The biaxial strain in the (10-10) plane is sought at which Al3Cu2 (P-3m1) has a density of 4.70 g/cm³, within 0.01 g/cm³, using calculations with PET-OMat-S in UPET. No settings other than -1.6, -0.8, 0, +0.8 and +1.6 % were accessible to the calculations.

A first calculation at 0 % gives 4.64 g/cm³.

Since stretching a crystal usually lowers its density and the present value is too low, -1.6 % is the natural next setting. It yields 4.70 g/cm³.

This is close enough to the target, and two runs suffice.